Calculations with LDA in GPAW 26.7.0 are used to find the thickness of a film with (110) faces that brings the minimum direct gap of Na2S (antifluorite) to 2.304 eV, within 0.007 eV. Calculations can be done at 6.8, 11.3, 15.8 and 20.3 Å and at no other setting.

The first value, obtained at 6.8 Å, is 2.183 eV.
A value that is too low at the outermost setting leaves a single direction open. The search therefore continues with 15.8 Å and obtains 2.326 eV.
Since the target falls between the results at 6.8 Å and 15.8 Å, a run at 11.3 Å, which lies between the two, comes next and gives 2.308 eV.
With this value the target of 2.304 eV is met, and no further run is needed.